The task is set for TaVN2 (P-6m2). At which pressure does its volume per atom come to 9.368 Å³, within 0.020 Å³? Calculations with SCAN in VASP 6.6.1 are used to answer this. Runs are possible only at 0, 3, 6 and 12 GPa.

At 0 GPa, a first value of 9.663 Å³ is obtained. 3 GPa is chosen next. The reason is that the current value is too high and pressure lowers the volume per atom. The run at 3 GPa gives 9.580 Å³.

A straight line through the last two results points to about 10.7 GPa. The closest available setting, 12 GPa, gives 9.362 Å³. With this, the tolerance is met after three runs. No further runs are made.